Ge4Te3Se (Pmc2_1): finding the biaxial strain in the (001) plane that gives the wanted density

Goal for Ge4Te3Se (Pmc2_1): find the biaxial strain in the (001) plane that gives a density of 6.004 g/cm³, to within 0.040 g/cm³. Runs are done in VASP at the r2SCAN+rVV10 level. Runs can be done only at -1.5, 0, +1.5 and +3 %.

The first setting tried is 0 %, which gives 5.937 g/cm³. So far the value is too low. Known from physics: stretching a crystal usually lowers its density. Next run uses −1.5 % and gives 6.127 g/cm³. Result: no setting found. The target, 6.004 g/cm³, lies between what −1.5 % and 0 % give. These two are neighbours and both fall outside the tolerance. Of the two, 0 % is closer, at 5.937 g/cm³. A linear estimate places the target near −0.5 %.